Dependence of the volume per atom of ZrHfNbN3 (P3m1) on the strain along [0001] under uniaxial stress

The aim is to find the strain along [0001] under uniaxial stress at which the volume per atom of ZrHfNbN3 (P3m1) reaches 11.270 Å³, within 0.010 Å³. Calculations with PBEsol in Quantum ESPRESSO are used to answer this. Calculations are available only at the settings 0, +1.5, +3 and +4.5 %.

The search begins at 0 %, where the result is 11.211 Å³. At this stage the value was too low. It is known that stretching a crystal usually gives it more volume. The search therefore turned to +1.5 %, and the result was 11.275 Å³. This meets the target of 11.270 Å³ within the tolerance, and the search concludes after two runs. Interpolation between the runs suggests that 11.270 Å³ is reached precisely at about +1.38 %.